## Selecting crystals of space group P3m1 that contain sulfur by their band gap

Calculations with HSE06 in the unnamed plane-wave code were used to find which of 10 crystals of space group P3m1 that contain sulfur has a band gap of 3.6 eV, within 0.1 eV. We calculated one candidate at a time. The crystal structures had been relaxed beforehand with a different method, PBEsol.

The following table lists the mean atomic mass, which is known for every candidate.

| candidate | mean atomic mass (u) |
|---|---|
| Mg2Cd2TeS3 | 62.15 |
| Mn2CdHgS4 | 68.89 |
| FeCu2Se2S | 62.16 |
| Be2CdHgS4 | 57.41 |
| CdHgSn2S4 | 84.83 |
| Zn2Cd2TeS3 | 72.42 |
| CdCu2HgS4 | 71.04 |
| LaAgSO | 73.71 |
| LiPSO | 21.49 |
| MgZn3S4 | 43.59 |

Earlier results for crystals of space group P3m1 that contain sulfur show that those with a higher mean atomic mass mostly have a smaller band gap. This trend guides the choice of candidates. For the first candidate, Mn2CdHgS4, the band gap came out as 1.3 eV. To raise the result, the next candidate needed a lower mean atomic mass. MgZn3S4, with 43.59 u, gave 3.6 eV. It is therefore the crystal that was looked for. The search required two runs.